# Looking through crystals that contain tellurium for a target bulk modulus

Finding which of the 12 crystals that contain tellurium has a bulk modulus of 58 GPa, within 1 GPa, meant calculating the candidates one after the other, which I did with PBEsol in the unnamed code. For each candidate, the mean nearest-neighbour distance is known from earlier calculations. Here they are:

| candidate | structure | mean nearest-neighbour distance (Å) |
|---|---|---|
| Zn4TeSe2S | Pm | 2.405 |
| Cd6TeSe5 | P3m1 | 2.648 |
| AlInTe2 | I4/mcm | 2.818 |
| Pb6Te4SeS | Cmmm | 3.068 |
| ZnCd3Te2Se2 | Cmm2 | 2.584 |
| Ge3Sn3Te3Se2S | Cm | 2.805 |
| MgZn5Te5S | P3m1 | 2.564 |
| MgHg2Te3 | P3m1 | 2.804 |
| Al2CuAsTe2 | I-4m2 | 2.506 |
| Ge4TeSe3 | R3m | 2.674 |
| ScCuTe2 | I-42d | 2.624 |
| MgZnCd2Te4 | Amm2 | 2.713 |

Among crystals that contain tellurium, a larger mean nearest-neighbour distance has mostly gone with a lower bulk modulus in earlier results, which helped decide which candidate to try.

The first candidate was Al2CuAsTe2, with a bulk modulus of 62 GPa. To bring the value down, the next candidate needed a larger mean nearest-neighbour distance, so I took ZnCd3Te2Se2 (2.584 Å), which gave 49 GPa. The last two results, joined by a straight line, point to a mean nearest-neighbour distance of about 2.530 Å. Among the remaining crystals MgZn5Te5S is closest, with 2.564 Å, and it gave 49 GPa. After three runs, the search has come up empty. Going by the results so far and the rule we used to pick candidates, the crystal we want should have a mean nearest-neighbour distance between 2.506 Å and 2.564 Å, but none of the untried candidates falls in that range. The closest we got was Al2CuAsTe2's, at 62 GPa.